For In4SbAs2P (P-42m), the biaxial strain in the (110) plane is varied until the density comes within 0.02 g/cm³ of 5.43 g/cm³. All runs use GFN1-xTB in tblite. The choice of setting is limited to -3, -2, -1 and 0 %.

The first run, at -3 %, gives 5.88 g/cm³. The last result was too high. The choice of the next setting follows from the fact that stretching a crystal usually lowers its density. That setting is -1 %. It yields 5.67 g/cm³.

Not far enough yet. The next setting is 0 %, further in the same direction. It gives 5.42 g/cm³. This lies close enough to the target of 5.43 g/cm³. The search stops after three runs. By interpolation, exactly 5.43 g/cm³ corresponds to about -0.04 %.